At which strain along [0001] under uniaxial stress does the minimum direct gap of AlIn4P5 (R3m) reach 1.166 eV, within 0.010 eV? This section answers the question with vdW-DF-cx calculations in SIESTA. The structures were taken from an earlier relaxation with PBEsol. Calculations are available only at -2, -1, 0, +1 and +2 %.

A first calculation at 0 % yields 1.067 eV. This is too low, and a single run does not show which direction raises it, so a second run is made at -1 %. It gives 1.131 eV. A straight line through the last two runs reaches the target at about -1.5 %. The nearest available setting is -2 %, which gives 1.167 eV. The result is close enough to 1.166 eV to lie within the tolerance, so the search stops here.